We vary the pressure for NaInCl4 (R-3m). The goal is a density of 3.53 g/cm³, within 0.02 g/cm³. The calculations use PBEsol in VASP. Settings in between cannot be run. The allowed settings are 0, 1.5, 3 and 4.5 GPa.

We start at 0 GPa. The result is 3.27 g/cm³.

The last result was too low. The next step follows from the fact that pressure raises the density. We therefore try 3 GPa. The run gives 3.53 g/cm³.

The value lies within the tolerance. We stop after two runs.